Crystals of space group I-42m that contain arsenic: search by elastic constant C33

This section searches 10 crystals of space group I-42m that contain arsenic for an elastic constant C33 of 117.05 GPa within 7.00 GPa, calculating one candidate after another with PET-OMat-S in UPET 0.3.1. Earlier calculations give the following values of volume per atom for the candidates.

```
candidate   volume per atom (Å³)
Ga2CdSiAs4                24.356
In2CdSnAs4                29.638
Ag3AsSe4                  26.900
In4As3P                   28.826
Al4As3P                   22.835
Al2GaAsN4                 12.132
BeAl2SiAs4                21.466
B4AsP3                    12.268
In2CdSiAs4                27.209
AlFe6AsN2                 10.660
```

Rule from earlier results, limited to crystals of space group I-42m that contain arsenic: a larger volume per atom mostly goes with a lower elastic constant C33. This rule guides the choice. Starting with In2CdSiAs4, the calculated elastic constant C33 is 75.21 GPa. The value is below the target, which calls for a smaller volume per atom. Ga2CdSiAs4, at 24.356 Å³, gives 85.14 GPa. Too low. Next: BeAl2SiAs4, with a smaller volume per atom (21.466 Å³). Result: 119.29 GPa. With this result the crystal matches the target of 117.05 GPa within the tolerance, and the search stops.